### Strain normal to the plane of Co3PdPt2O6 (C2/m) as a function of biaxial strain in the (001) plane

PBEsol calculations with VASP 6.6.1 locate the biaxial strain in the (001) plane giving Co3PdPt2O6 (C2/m) a strain normal to the plane of 1.3 % (tolerance 0.1 %). Calculations are available only at -2.4, -1.2, +1.2 and +2.4 %.

At +2.4 %, the result is -1.2 %. The current value is too low, and a crystal that is stretched in a plane usually gets thinner across it. The search therefore moves to +1.2 %, with -0.6 %. A straight line through the last two runs reaches the target at about -2.6 %. The nearest available setting, -2.4 %, gives 1.3 %. This meets the target of 1.3 % within tolerance, ending the search after three runs.